The density of LaYGa4Pt4 (P4mm) is to be brought to 11.51 g/cm³, within 0.01 g/cm³. The required biaxial strain in the (001) plane is found by runs with PBEsol, done in the unnamed plane-wave code. Runs are possible only at -2, -1, 0, +1 and +2 %.

A first run at -2 % gives 11.74 g/cm³.

0 % is chosen next. The reason is that the current value is too high and stretching a crystal usually lowers its density. The run at 0 % gives 11.57 g/cm³.

A straight line through the last two results points to about +0.7 %. The closest available setting, +1 %, gives 11.50 g/cm³.

This lies within the tolerance of the target. The search is finished after three runs.